Selecting from crystals of space group Amm2 by volume per atom

We look for a crystal among 12 crystals of space group Amm2 with a volume per atom of 16.43 Å³, to within 1.00 Å³. Each candidate is calculated separately, using PBE in VASP.

For every candidate, the mean atomic mass is known beforehand and given below.

| candidate | mean atomic mass (u) |
|---|---|
| NbSiO4 | 30.83 |
| BeSi | 18.55 |
| Ca3Cl2 | 38.23 |
| Ge2Sb2Se | 93.55 |
| Ga4SbAs3 | 78.18 |
| Zr2TiB2 | 50.39 |
| MgGe5N | 57.35 |
| Zr2PdSi4Ge | 59.23 |
| HoAlTe3 | 114.94 |
| MgS | 28.18 |
| Ti3Ta5 | 131.04 |
| HfB5C2 | 32.07 |

For crystals of space group Amm2, earlier results suggest that the volume per atom is mostly larger when the mean atomic mass is higher. The choice of candidates follows this trend. The first candidate is HfB5C2, and its volume per atom comes out as 10.23 Å³. The result is below the target. We move to a crystal with a higher mean atomic mass, MgGe5N at 57.35 u, and obtain 18.50 Å³. Drawing a straight line through the last two results, we expect the target near a mean atomic mass of 51.02 u. The closest remaining candidate is Zr2TiB2 at 50.39 u, which gives 14.75 Å³. For a target of 16.43 Å³, the results so far and the search rule place the required mean atomic mass between 50.39 u and 57.35 u. None of the candidates not yet tried has a mean atomic mass in that window, so the search ends without a match after three runs. The best result was 14.75 Å³, found for Zr2TiB2.